Searching films with (11-20) faces for a given ionisation energy

We have 11 films with (11-20) faces, and we want the one whose ionisation energy comes to 6.57 eV, give or take 0.05 eV. Each candidate gets its own HSE06@PBE calculation in GPAW 26.7.0. These calculations use structures that were relaxed with a different method, PBEsol. Here is the band gap for each candidate, known from earlier calculations:

| candidate | crystal structure | film | band gap (eV) |
|---|---|---|---|
| NaAgBrCl(11-20) | R3m | 6.1 Å | 3.87 |
| NaLiCl2(11-20) | R-3m | 5.6 Å | 5.61 |
| CsBiF6(11-20) | R-3 | 8.0 Å | 5.57 |
| Al2GaP3(11-20) | P3m1 | 3.9 Å | 2.89 |
| Ga3AlN4(11-20) | P3m1 | 7.9 Å | 3.20 |
| In2AsP(11-20) | R3m | 6.3 Å | 1.00 |
| GaAlN2(11-20) | R3m | 9.4 Å | 3.34 |
| AlInP2(11-20) | P3m1 | 6.0 Å | 1.82 |
| Si(11-20) | P6_3/mmc | 3.8 Å, H-capped | 3.84 |
| MgZnO2(11-20) | R-3m | 6.0 Å | 2.79 |
| ZnTe(11-20) | wurtzite | 8.5 Å | 2.97 |

For films with (11-20) faces, earlier results suggest that a larger band gap mostly goes with a higher ionisation energy. That tells us which candidate to try. The first candidate is MgZnO2(11-20), which gives 6.24 eV. This is below the target. The next crystal is ZnTe(11-20), whose band gap of 2.97 eV is larger. It gives 5.82 eV. ZnTe(11-20) doesn't follow the rule of thumb, since its result lies further from the target. So there is more to it than the band gap. As the result falls short of the target, GaAlN2(11-20), with a larger band gap of 3.34 eV, is calculated next and gives 6.58 eV. That matches the target of 6.57 eV, and we can stop after three runs.